Here the task is to pick, out of 11 crystals of two elements, one whose density is 6.99 g/cm³, within 0.40 g/cm³. Each candidate is run separately with PBE in VASP. The table lists the known mean atomic mass for each candidate.

| candidate | structure | mean atomic mass (u) |
|---|---|---|
| SrI3 | I4/mmm | 117.08 |
| Al6N | P4/mmm | 25.13 |
| GeSe3 | Cu3Au type | 77.39 |
| Ge7Sn | P6_3mc | 78.39 |
| CuW2 | Imma | 143.74 |
| Na2C | P6/mmm | 19.33 |
| Si4B | Im-3m | 24.63 |
| AlNi3 | P-6m2 | 50.77 |
| PtB2 | P6/mmm | 72.23 |
| K3Br | Cu3Au type | 49.30 |
| Cd5O2 | R-3m | 84.86 |

To pick the next candidate, it helps that earlier results for crystals of two elements show the density mostly rising with the mean atomic mass: a higher mean atomic mass tends to mean a higher density. A first run on K3Br yields 1.57 g/cm³. With the last result too low, Cd5O2 follows (mean atomic mass 84.86 u, which is higher), and it gives 7.09 g/cm³. With that, the search is over, since this crystal meets the target within tolerance.